Finding the share of Ba replaced by Ca at which BaZrO3 (I4/mcm) reaches a target volume per atom

The aim is the share of Ba replaced by Ca at which BaZrO3 (I4/mcm) has a volume per atom of 13.081 Å³, to within 0.080 Å³. Calculations use LDA in SIESTA 5.4.2. The choice is limited to 0, 25, 50, 75 and 100 %, since calculations are possible at these settings and at no others.

The first run, at 0 %, gives 14.341 Å³. The search began at the limit of the available settings, and the result there was too high. With only one direction left open, the next run took 25 % and returned 13.945 Å³.

The last two runs, joined by a straight line, point to about 80 %. At 75 %, the nearest available setting, the result is 13.101 Å³. That result is within the tolerance, and the search stops after three runs.

Taken together, the runs form the sequence shown in the table below, from first to last.

```
share replaced (%),volume per atom (Å³)
0,14.341
25,13.945
75,13.101
```